We seek the pressure at which ReMo (P3m1) has a Fermi velocity of 3.758 ×10⁵ m/s, to within 0.007 ×10⁵ m/s, and we use TPSS in VASP to find it. The crystal structures used here come from an earlier relaxation with PBE. Our calculations admit no settings other than 0, 4, 8 and 16 GPa.

We start the search at 0 GPa, which gives 3.739 ×10⁵ m/s. The search begins at one end of the available settings. The result lies below the target, which points the search inward. The run with 8 GPa follows and gives 3.795 ×10⁵ m/s. A linear estimate from the last two runs places the target near 2.7 GPa. We run at 4 GPa, the closest available setting, and obtain 3.762 ×10⁵ m/s. This meets the target 3.758 ×10⁵ m/s within the tolerance and ends the search after three runs.